Matching a wanted Debye temperature among crystals that contain oxygen

Can one of 14 crystals that contain oxygen reach a Debye temperature of 444 K? A match within 10 K counts. We test candidates one after another with PET-OMat-S, run in UPET 0.3.1. Earlier calculations give the volume per atom of each candidate. The table lists them.

| candidate | volume per atom (Å³) |
|---|---|
| NiO (rock salt) | 9.4 |
| Ba2Cu3As2O2 (I4/mmm) | 18.7 |
| LaEuV2O8 (I-4m2) | 15.2 |
| BaNi3O4 (Cmmm) | 15.0 |
| Ti3GeO8 (C2) | 24.0 |
| CsMo2BiO8 (P-3m1) | 23.2 |
| Ca4P2O (I4/mmm) | 22.0 |
| Ba2MnHgO4 (P4/mmm) | 19.6 |
| CrCd2O4 (I4/mmm) | 12.1 |
| IrRuW2O8 (Cmm2) | 11.5 |
| ScTi2BiO6 (R3) | 12.0 |
| NbRuMo2O10 (P4mm) | 14.0 |
| Li2CuMo2O8 (P-1) | 11.2 |
| MgCdO2 (P4/mmm) | 12.0 |

A rule of thumb guides the next pick. In earlier results for crystals that contain oxygen, those with a larger volume per atom mostly have a lower Debye temperature. We start with Ti3GeO8. The result is 365 K. Too low. Ba2Cu3As2O2 has a smaller volume per atom, namely 18.7 Å³, so it comes next. It gives 304 K. Against expectation, Ba2Cu3As2O2 moved the value away from the target. The volume per atom is only part of the story. We keep looking. To bring the value up, we need a smaller volume per atom. CrCd2O4 has 12.1 Å³ and gives 387 K. That is too low. So the next crystal should have a smaller volume per atom. We pick Li2CuMo2O8, with 11.2 Å³. It gives 447 K. This is the crystal the search was looking for.